This search looks for the share of Ga replaced by Al that brings the band gap of GaN (wurtzite) to 3.545 eV, within 0.100 eV, using PBEsol in VASP. The settings open to us are limited to 0, 12.5, 50, 75 and 100 %.

The first run, at 100 %, gives 4.112 eV.

Result too high at the extreme setting used first. Only one side is left to try, starting with 75 %: 3.494 eV.

Close enough to 3.545 eV, and the search stops here.

By interpolation between the runs, the setting for exactly 3.545 eV is about 77.1 %.